The question was at which pressure the lattice parameter c of InGeBiTe4 (I-4m2) reaches 11.4299 Å, within 0.0300 Å. I answered it with PBE calculations in GPAW. Runs are possible at 0, 2, 4, 6 and 8 GPa and at no setting in between.

Starting at 0 GPa, the calculation gave 12.0410 Å. With the current value too high, and given that pressure usually shortens the lattice parameters, the sensible next step was 4 GPa. It produced 11.6851 Å.

The last two runs, joined by a straight line, point to roughly 6.9 GPa. I used 6 GPa, the closest available, and it gave 11.5496 Å. Going by a straight line through the last two points, about 7.8 GPa should hit the target. The nearest setting, 8 GPa, gave 11.4317 Å. This lands close enough to the target of 11.4299 Å, and the search ended after four runs.

Below is a table of all the runs described above, in the order I made them.

| pressure (GPa) | c (Å) |
|---|---|
| 0 | 12.0410 |
| 4 | 11.6851 |
| 6 | 11.5496 |
| 8 | 11.4317 |